Target for InCuC2O6 (R-3): lattice parameter a of 4.8224 Å, tolerance 0.0030 Å. The setting varied is pressure. Calculations use PET-OMat-S in UPET 0.3.1. Only 0, 1.5, 3 and 4.5 GPa are open for calculation.

The starting run, at 0 GPa, yields 4.8445 Å. Current result: too high. Because pressure usually shortens the lattice parameters, 3 GPa is the setting to try next. The run gives 4.8025 Å. The last two runs put the target at about 1.6 GPa on a straight line. The closest setting, 1.5 GPa, gives 4.8226 Å. That meets the target of 4.8224 Å within tolerance. Search closed after three runs.

For reference, the full sequence of runs is collected in the following table.

```
pressure (GPa)   a (Å)
0               4.8445
3               4.8025
1.5             4.8226
```